## Search among crystals of two elements for a given maximum zone-centre phonon frequency without LO shift

Among 12 crystals of two elements, which one reaches a maximum zone-centre phonon frequency without LO shift of 106 cm⁻¹ within 10 cm⁻¹? r2SCAN calculations in GPAW 26.7.0 test one candidate at a time. The table gives the mean nearest-neighbour distance of the candidates, known from earlier calculations.

```
candidate             mean nearest-neighbour distance (Å)
VAl3 (I4/mmm)                                       2.651
AlW (Cmmm)                                          2.691
Cd2Si (antifluorite)                                2.776
RuMo (WC type)                                      2.728
NaCd2 (cubic Laves)                                 3.123
SiGe5 (I-4m2)                                       2.435
YHg (CsCl type)                                     3.213
MgPd (CsCl type)                                    2.736
Al2Cu (P4/mmm)                                      2.497
YS (rock salt)                                      2.760
GeC (P3m1)                                          1.979
YAg (CsCl type)                                     3.140
```

For crystals of two elements, earlier results link a larger mean nearest-neighbour distance to a lower maximum zone-centre phonon frequency without LO shift in most cases. The choice of the next candidate follows this trend.

For the first candidate, NaCd2, the maximum zone-centre phonon frequency without LO shift comes out as 172 cm⁻¹. To lower the result, a crystal with a larger mean nearest-neighbour distance is taken: YHg (3.213 Å). Its result is 100 cm⁻¹. This is the crystal that was looked for, and the search stops here.